Aim: a crystal among 10 crystals of space group P4/mmm with a bulk modulus of 152 GPa, within 5 GPa. Method: PET-OMat-S in UPET, one candidate at a time.

For each candidate the volume per atom is available from earlier calculations and is listed here.

| candidate | volume per atom (Å³) |
|---|---|
| MgVPCl | 17.83 |
| MnAlRu6 | 13.62 |
| Fe2Pd5Pt | 14.72 |
| TiTaPb2O6 | 13.20 |
| Mn2Cr2C | 10.65 |
| TaAl2Co | 14.48 |
| BaSrTa2O6 | 13.74 |
| VWN2 | 9.67 |
| Al3NiAg2 | 15.10 |
| TiAl2Co4W | 12.69 |

In earlier results for crystals of space group P4/mmm, the ones with a larger volume per atom have mostly shown a lower bulk modulus. This guides which candidate I try next.

1. I begin with TiAl2Co4W and obtain a bulk modulus of 186 GPa.
2. With the result above the target, I go to a larger volume per atom and calculate BaSrTa2O6 (13.74 Å³). It gives 178 GPa.
3. Linear estimate from the last two results: the target at a volume per atom near 17.15 Å³. The closest remaining candidate is MgVPCl, with 17.83 Å³, and it yields 69 GPa.
4. I estimate with a straight line through the last two results that the target lies at a volume per atom of about 14.72 Å³. The nearest remaining candidate, Fe2Pd5Pt (14.72 Å³), gives 154 GPa.

That matches the target of 152 GPa within the tolerance, and I stop after four runs.